Selecting one of the crystals of space group R3m by its maximum zone-centre phonon frequency without LO shift

Among 12 crystals of space group R3m, we look for one with a maximum zone-centre phonon frequency without LO shift of 774.91 cm⁻¹ ± 10.00 cm⁻¹. Candidates are calculated one by one with SevenNet-0 in SevenNet 0.13.0.

Earlier calculations give the volume per atom of each candidate:

```
candidate    volume per atom (Å³)
Al4Sb3As                     28.5
Al2SbAs                      26.6
HfTiPb2O6                    13.7
BaSnO2                       21.9
Ga2In3P5                     24.2
Cd3PbS4                      28.2
GaIn3Sb2P2                   29.6
GaInAsP                      25.1
ZnBe2Cd2Te5                  29.1
Li3ZnSn                      17.0
KLiBi2O6                     15.7
GaInSbAs                     29.8
```

In earlier results on crystals of space group R3m, the maximum zone-centre phonon frequency without LO shift was mostly lower for those with a larger volume per atom. This trend guides the choice. For KLiBi2O6, the first candidate, the calculated maximum zone-centre phonon frequency without LO shift is 559.45 cm⁻¹. The value is too low. Moving to a smaller volume per atom, we take HfTiPb2O6, whose volume per atom is 13.7 Å³, and obtain 773.12 cm⁻¹. With this result, the crystal fits the target of 774.91 cm⁻¹, and no further candidates are needed. The search took two runs.